**Selecting from cerium-doped crystals a crystal with a wanted change in volume per atom**

Problem: 8 cerium-doped crystals are candidates for a change in volume per atom of 6.821 %, within 0.200 %. We calculate them one by one with MACE-MPA-0 in MACE. Below, distance to the site's neighbours for each candidate, taken from earlier calculations.

\begin{tabular}{lrrr}
\hline
candidate & crystal structure & defect & mean distance to neighbours (Å) \\
\hline
AlGaO3 & R32 & Ce-doped, cell of 40 atoms & 2.2509 \\
Si3N4 & P31c & Ce-doped, cell of 28 atoms & 2.1531 \\
HfO2 & P4\_2/nmc & Ce-doped, cell of 24 atoms & 2.2589 \\
La2Ti2O7 & Cmc2\_1 & Ce-doped, cell of 44 atoms & 2.4259 \\
Si2GeSn3N8 & Pm & Ce-doped, cell of 28 atoms & 2.2150 \\
SrTiO3 & I4/mcm & Ce-doped, cell of 40 atoms & 2.1736 \\
Si2GeN4 & Pm & Ce-doped, cell of 28 atoms & 2.1191 \\
Nb & bcc & Ce-doped, cell of 32 atoms & 2.8946 \\
\hline
\end{tabular}

For cerium-doped crystals, earlier results show that those with a larger distance to the site's neighbours mostly have a smaller change in volume per atom, so the choice follows distance to the site's neighbours.

1. Calculating Ce-doped Si2GeSn3N8 first yields a change in volume per atom of 1.597 %.
2. This is too low, so a crystal with a smaller distance to the site's neighbours comes next: Ce-doped Si2GeN4, with a distance to the site's neighbours of 2.1191 Å. It gives 6.904 %.

The search ends here: this crystal is the one sought, after two runs.